Here the question is which of 11 crystals that contain zinc reaches a band gap of 0.562 eV, within 0.090 eV. We answer it by calculating one candidate after another with LDA in FLEUR. Before these calculations, the crystal structures had been relaxed with PBEsol.

The table below lists the mean atomic mass of each candidate, which is already known.

| candidate | structure | mean atomic mass (u) |
|---|---|---|
| Zn2GeSnO6 | R3 | 41.81 |
| ZnCdTe2 | P3m1 | 108.25 |
| Zn3Ga2Hg3 | Amm2 | 117.17 |
| ZnCdHgSe3 | P3m1 | 102.55 |
| Mg5ZnSe6 | Cmmm | 55.06 |
| ZnGa2O4 | spinel | 38.40 |
| ZnAlGa | P4mm | 54.03 |
| LiZn7 | P-6m2 | 58.07 |
| SrZn3O4 | R-3m | 43.47 |
| ZnAl2S4 | spinel | 35.37 |
| CaZn2SbP | P3m1 | 64.71 |

The choice follows a trend from earlier results for crystals that contain zinc: those with a higher mean atomic mass mostly have a smaller band gap.

For the first candidate, SrZn3O4, the calculation gives 1.392 eV. To bring the result down, the next candidate is CaZn2SbP, whose mean atomic mass of 64.71 u is higher. It gives 0.000 eV. From the last two results, a linear estimate places the target at a mean atomic mass of about 56.13 u. We choose Mg5ZnSe6, whose mean atomic mass of 55.06 u is nearest, and obtain 0.542 eV. This matches the target of 0.562 eV, and the search stops after three runs.